We want the density of SrAl2Si2 (P-3m1) to be 2.940 g/cm³, within 0.006 g/cm³, and vary the pressure to get there. The calculations use r2SCAN in GPAW. Only the following settings can be run: 0, 1, 2 and 3 GPa.

We start at 0 GPa and obtain 2.895 g/cm³.
Current value: too low. Because pressure raises the density, the search moves toward 1 GPa. Result: 2.940 g/cm³.
With this, the target 2.940 g/cm³ is met within the tolerance. The search is complete.